This search concerns Cd2SeS (R-3m). We want its strain normal to the plane to come to −1.46 %, within 0.10 %, by choosing the biaxial strain in the (0001) plane. Each setting is calculated with PBE+D3 in CP2K 2026.2. The calculations can be done only at -1.6, -0.8, +0.8 and +1.6 %.

A first run at −1.6 % gives 1.49 %. So far the result is too high. Since a crystal that is stretched in a plane usually gets thinner across it, we move to +0.8 %. The result is −0.67 %.

By a straight line through the last two points, the target lies at about +1.68 %. We run at +1.6 %, the nearest setting. This gives −1.39 %. The tolerance is met. The search took three runs in total.